**Search over share of Sc replaced by Lu for a target volume per atom in GdScO3 (Pnma)**

Calculations with PBE in the unnamed code were used to determine at which share of Sc replaced by Lu the volume per atom of GdScO3 (Pnma) comes to 12.8 Å³, within 0.1 Å³. Runs are available at 0, 25, 50, 75 and 100 % and at no other settings, which means the setting in question can only be one of these.

A first calculation at 50 % yields 13.4 Å³.
This is too high, and since one run alone does not show which way to go, a second run is made at 0 %, giving 12.8 Å³.
Since the value is within the tolerance, the search ends at this run, having used two runs in total.